At which biaxial strain in the (0001) plane does the volume per atom of Fe5CuSe6 (R-3) come to 16.55 Å³, within 0.02 Å³? The search answers this with MACE-MPA-0 calculations in MACE. Calculations are available only at 0, +0.5, +1 and +1.5 %.

The search starts at 0 %. The result is 16.22 Å³. A result that is too low calls for a change of setting. The change is chosen because stretching a crystal usually gives it more volume. +1 % is taken next. It yields 16.41 Å³. By a straight line through the last two results, the target lies at about +1.74 %. Of the available settings, +1.5 % is nearest. It yields 16.54 Å³. The target of 16.55 Å³ is reached within the tolerance. The search ends after three runs.